This section determines the strain along [010] under uniaxial stress for which ZnHg2Te3 (Imm2) attains a mean nearest-neighbour distance of 2.7597 Å, to within 0.0006 Å, using PBE calculations in VASP. Runs can be carried out only at 0, +1, +2 and +3 %, so the answer has to be found among these settings.

As a starting point, a run at +1 % yields 2.7520 Å. So far the value is too low. Since stretching a crystal usually moves its atoms apart, the next setting should lie on the side that corrects this, and +3 % was chosen. It gave 2.7596 Å. This is within the tolerance, and the search ends here after two runs.